Which of 8 crystals of space group P-1 that contain oxygen has a band gap of 2.6 eV, within 0.2 eV? We calculate the band gap with HSE06 in the unnamed plane-wave code, one candidate at a time. Before these calculations, the structures had been relaxed with PBE. We do not need to calculate the mean atomic mass. It is known for all candidates:

| candidate | mean atomic mass (u) |
|---|---|
| NaWH3O | 37.6 |
| In2PO5 | 42.6 |
| Li2TiCoO4 | 23.1 |
| NaTaH3O | 37.2 |
| Gd4LuSc3O12 | 56.5 |
| NaNbH3O | 22.5 |
| Gd4Lu3ScO12 | 69.5 |
| In2AsO5 | 48.1 |

We can lean on earlier results for crystals of space group P-1 that contain oxygen. In those, crystals with a higher mean atomic mass mostly had a larger band gap. The choice follows this trend.

We start with NaTaH3O. The result is 0.0 eV.

That is too low. So next we pick a crystal with a higher mean atomic mass: Gd4LuSc3O12, at 56.5 u. It gives 6.0 eV.

Draw a straight line through the last two results. It reaches the target near a mean atomic mass of 45.6 u. The closest remaining candidate is In2AsO5 (48.1 u), and it gives 2.5 eV.

This is the crystal we were looking for.